## Matching a target ionisation energy within single layers

To find an ionisation energy of 5.20 eV within 0.09 eV among 10 single layers, candidates are calculated one at a time with PBE in GPAW 26.7.0.

The table lists the band gap of each candidate from previous calculations.

```
candidate,band gap (eV)
ZrSe2,0.487
TiCdBr3Cl3,1.705
Bi3Sb3Se5S4,0.625
Pt2SnSe6,1.047
MgI2,3.671
BP,0.899
TiCl3,0.000
MgSnI6,1.050
Ge4Se3S,1.204
CdBr2,3.237
```

Among single layers, a larger band gap has mostly gone with a higher ionisation energy in earlier results. The choice is guided by this.

For the first candidate, ZrSe2, the ionisation energy is 5.61 eV. A smaller band gap should lower the result, so TiCl3 (0.000 eV) is calculated next, giving 5.17 eV. This is the crystal sought, and the search ends.